My aim in this section is to find the strain along [010] under uniaxial stress at which Na4AgBr2F3 (Immm) attains a uniaxial stress of -0.68 GPa, to within 0.10 GPa. The calculations were done with PET-MAD-S 1.6+D3(BJ), using UPET. Calculations are available only at the following settings: -2, -1, +1 and +2 %.

The run at +1 %, with which I began, gives 0.57 GPa. The value so far is too high. Since more stretching needs more tensile stress, I move to -1 %, which gives -0.63 GPa. This meets the target of -0.68 GPa within the tolerance, which concludes the search.